**Tuning the density of AlCdAsSe (R3m) by share of Al replaced by Ga**

The aim is to find the share of Al replaced by Ga at which the density of AlCdAsSe (R3m) reaches 5.2 g/cm³, within 0.1 g/cm³. This is determined by calculations with HSE06 in VASP. The setting can take only the values 0, 33.3, 66.7 and 100 %, and no others are available for calculation.

Starting at 33.3 %, the calculation gives 5.0 g/cm³. This value is too low, and a single run does not show which way to go. A second run is therefore made at 66.7 %, giving 5.2 g/cm³. This result lies within the tolerance, and the search ended.